Using PBE in Quantum ESPRESSO, we determined the biaxial strain in the (001) plane required for the band gap of TlClO4 (F-43m) to equal 4.518 eV within 0.005 eV. Runs are available at -1.5, 0, +1.5 and +3 % and at no other settings.

The search started at 0 %, where the value obtained was 4.558 eV. The result lies above the target. To establish the trend, a second point was calculated at +1.5 %, giving 4.518 eV. With this value inside the tolerance, the search was concluded.